Among 9 crystals of three elements, a crystal with an effective electron mass of 0.92 mₑ within 0.03 mₑ is sought. The effective electron mass is obtained for one candidate after another from PBE calculations in VASP 6.6.1. The geometries were taken from an earlier relaxation with PBEsol.

Values of the minimum direct gap from earlier calculations are available for all candidates and are tabulated below.

```
candidate,minimum direct gap (eV)
Cs3I2Br (Cmmm),4.03
Sc3In2N5 (C2/m),1.52
Ti2SeN2 (Cmc2_1),0.96
Mg2HgS3 (P3m1),0.74
MgZrO3 (Pnma),4.09
ZrGeO4 (R-3m),2.18
Sc2GaN3 (I4/mmm),0.45
HfGe2N4 (Pm),1.61
ScTaO4 (C2/m),4.15
```

Earlier results for crystals of three elements show that those with a larger minimum direct gap mostly have a larger effective electron mass. This guides the choice of the next candidate. The initial candidate is Sc3In2N5, which gives 0.48 mₑ. The result lies below the target, so Cs3I2Br is taken next because of its larger minimum direct gap of 4.03 eV. It gives 0.30 mₑ. The calculation for Cs3I2Br runs against the rule of thumb, moving the result away from the target. Other influences besides the minimum direct gap must be present. The search continues. Since the result falls short of the target, the next candidate should have a larger minimum direct gap. This is ScTaO4 (4.15 eV), which gives 0.94 mₑ. This crystal meets the target of 0.92 mₑ within the tolerance and is the one sought.